## Screening crystals of space group Pn-3m for a target formation energy

In this exercise, we search 12 crystals of space group Pn-3m for one with a formation energy of 0.466 eV/atom, to within 0.080 eV/atom. Each candidate is calculated separately with PBEsol in Quantum ESPRESSO 7.5. The following table shows the volume per atom for all candidates, known from earlier calculations.

```json
[
  {"candidate": "Y2O3", "volume per atom (Å³)": 14.745},
  {"candidate": "K3LiO2", "volume per atom (Å³)": 18.812},
  {"candidate": "Ag2O", "volume per atom (Å³)": 17.471},
  {"candidate": "Cd3As2", "volume per atom (Å³)": 25.561},
  {"candidate": "LiCu3O2", "volume per atom (Å³)": 10.343},
  {"candidate": "Zn3As2", "volume per atom (Å³)": 19.833},
  {"candidate": "Na3LiO2", "volume per atom (Å³)": 12.913},
  {"candidate": "NaLi3O2", "volume per atom (Å³)": 9.953},
  {"candidate": "In2S", "volume per atom (Å³)": 40.928},
  {"candidate": "Hg3As2", "volume per atom (Å³)": 26.590},
  {"candidate": "Ag2S", "volume per atom (Å³)": 25.259},
  {"candidate": "NaLi3S2", "volume per atom (Å³)": 17.493}
]
```

For crystals of space group Pn-3m, a larger volume per atom mostly goes with a higher formation energy, according to earlier results. This helps us decide which candidate to try.

For Ag2O, our first candidate, the calculation gives −0.041 eV/atom. The result is below the target. We therefore pick a crystal with a larger volume per atom, Zn3As2 (19.833 Å³), and get 0.072 eV/atom. A linear estimate gives a volume per atom of about 28.069 Å³ for the target. The nearest remaining candidate is Hg3As2 (26.590 Å³), which gives 0.314 eV/atom. That is too low, so the next candidate should have a larger volume per atom: In2S, with 40.928 Å³. It gives 0.466 eV/atom. That meets the target of 0.466 eV/atom within the tolerance, so this is the crystal we wanted.